The goal is a mean nearest-neighbour distance of 2.055 Å for Sr2MgWO6 (I4/m), within 0.001 Å. We change the biaxial strain in the (001) plane and calculate the mean nearest-neighbour distance with PBEsol, using CP2K. You can run the calculation at -3, -2, -1 and 0 %, but at no other setting.

First we calculate at 0 %. This gives 2.070 Å. With -1 % we get 2.062 Å. We chose this setting because the last value was too high and stretching a crystal usually moves its atoms apart. We draw a straight line through the last two results. It meets the target at about -1.9 %. We run at -2 %, the closest setting we have, and get 2.055 Å. The result is within the tolerance. The search is done.